The question is which of 12 crystals that contain silicon has a minimum direct gap of 5.79 eV, within 0.20 eV. I calculate the minimum direct gap with AM05 in Quantum ESPRESSO, one candidate at a time. All structures used here had already been relaxed with PBE.

Known values of the mean atomic mass for all candidates:

<table>
<tr><th>candidate</th><th>mean atomic mass (u)</th></tr>
<tr><td>SiGe (wurtzite)</td><td>50.36</td></tr>
<tr><td>SiSn3O8 (Cmmm)</td><td>42.68</td></tr>
<tr><td>SiO2 (P3_221)</td><td>20.03</td></tr>
<tr><td>SnSiO4 (Cmmm)</td><td>35.13</td></tr>
<tr><td>Hf2SiGeO8 (I-4)</td><td>48.81</td></tr>
<tr><td>SiGeSn2O8 (I-4)</td><td>38.84</td></tr>
<tr><td>ZrHfSi2O8 (I-4m2)</td><td>37.82</td></tr>
<tr><td>MgSiN2 (R3m)</td><td>20.10</td></tr>
<tr><td>SiGe3Sn2N8 (Pm)</td><td>42.53</td></tr>
<tr><td>Si4Ge5Sn (I-4m2)</td><td>59.42</td></tr>
<tr><td>Si5Ge6Sn (Cm)</td><td>57.91</td></tr>
<tr><td>HfSi4GeN8 (I-4)</td><td>33.97</td></tr>
</table>

Earlier results for crystals that contain silicon show that those with a higher mean atomic mass mostly have a smaller minimum direct gap. This relation guides the choice among the candidates. First run: ZrHfSi2O8, giving 4.98 eV. Since the result is below the target, I picked a crystal with a lower mean atomic mass: HfSi4GeN8, at 33.97 u. It gives 2.34 eV. This is against the rule of thumb: HfSi4GeN8 lies further from the target than before. Other factors besides mean atomic mass play a part, so I keep searching. Since the result is below the target, I picked a crystal with a lower mean atomic mass: SiO2, at 20.03 u. It gives 5.88 eV. The result meets the target value 5.79 eV, so this is the crystal I was looking for.